**Which pressure gives LaAs (rock salt) the wanted density**

r2SCAN calculations in GPAW are used to find the pressure that gives LaAs (rock salt) a density of 6.041 g/cm³. A result within 0.020 g/cm³ counts as a match. No setting other than 0, 1, 2 and 4 GPa is open for a run.

At 0 GPa, the first result is 5.955 g/cm³.

The value so far is too low. It is known that pressure raises the density. The next setting is therefore 1 GPa. It gives 6.039 g/cm³. This lies close enough to the target of 6.041 g/cm³. The search stops after two runs.